For MoSe2 (P6_3/mmc), we seek the biaxial strain in the (0001) plane giving a minimum direct gap of 1.332 eV, with a tolerance of 0.009 eV, from PBE+D3(BJ) calculations carried out in GPAW. Calculations are available only at 0, +0.5, +1 and +1.5 %.

We begin at +1 %, which gives 1.353 eV. A single run leaves the direction open, and the value is above the target. We therefore calculate at +0.5 % as well and obtain 1.398 eV. The last step went the wrong way, so we try +1.5 % on the other side. This gives 1.308 eV. Although 1.332 eV falls between the results for the adjacent settings +1 % and +1.5 %, neither lies within the tolerance. The closest result is 1.353 eV, from +1 %. A linear estimate between the two places the target at about +1.23 %.